## Search for a prescribed band gap among crystals of three elements

Using GPAW 26.7.0 with PBE0@PBE, we screen 15 crystals of three elements one by one for a band gap of 8.49 eV within 0.30 eV. All crystal structures had been relaxed with PBEsol prior to these calculations. The mean atomic mass, already known, is listed for each candidate:

```
candidate,structure,mean atomic mass (u)
MgCdTe2,P-4m2,98
Ge3Sn3N8,R3,49
Pb3Te2S,I4/mmm,151
CsNaF2,R-3m,48
LiIO4,I4_1/a,33
BaNaP,P-62m,64
ZrHfO4,P2_1/c,56
Ca3AsCl3,Pm-3m,43
Cd4TeS3,P-43m,84
ZrGeO4,P-4m2,38
Na2PtH4,I4/mmm,35
K4I3F,Pm-3m,70
AlPO4,P3_221,20
BaZrS3,Pnma,65
Ag4I3Br,Pm-3m,112
```

Earlier results for crystals of three elements show that a higher mean atomic mass mostly goes with a smaller band gap, which guides the choice.

The first candidate, BaZrS3, gives 2.67 eV. The value is too low. AlPO4, with a lower mean atomic mass (20 u), gives 8.39 eV. This crystal is the one sought, and the search ends.